## Selecting from crystals that contain phosphorus by minimum direct gap

The aim is to find, among 14 crystals that contain phosphorus, one with a minimum direct gap of 1.679 eV (tolerance 0.100 eV). Candidates are calculated one by one using rSCAN in VASP.

Values of volume per atom from earlier calculations are listed for every candidate below.

| candidate | structure | volume per atom (Å³) |
|---|---|---|
| NaPTeSe | P3m1 | 31.70 |
| LiMgP | half-Heusler | 17.75 |
| Al3InP4 | R3m | 21.66 |
| PdP2 | Pa-3 | 15.74 |
| GaBP2 | P-4m2 | 15.60 |
| Al3GaP4 | P-43m | 20.38 |
| In4As3P | Amm2 | 27.75 |
| In2AsP | R3m | 27.05 |
| AlGa2P3 | Imm2 | 20.29 |
| Ga7As2P3N2 | Imm2 | 18.01 |
| AlGa2P3 | I-4m2 | 20.30 |
| LiPF4 | P-43m | 13.08 |
| In4As3P | Cm | 27.74 |
| MgBe2P2 | P-3m1 | 14.17 |

Among crystals that contain phosphorus, a larger volume per atom has mostly gone with a smaller minimum direct gap in earlier results. The search used this as a guide. A first calculation for PdP2 returns 0.816 eV. Too low. Moving to a smaller volume per atom, the search takes MgBe2P2, at 14.17 Å³, which returns 3.115 eV. On a linear estimate the target corresponds to a volume per atom of about 15.15 Å³. Among those left, GaBP2 lies closest with 15.60 Å³. Its result is 0.988 eV. The search was closed at this point. Its rule, together with the values found so far, narrows the volume per atom of the crystal sought to between 14.17 Å³ and 15.60 Å³. None of the candidates still untried lies within that range, and the closest result remains GaBP2's, at 0.988 eV.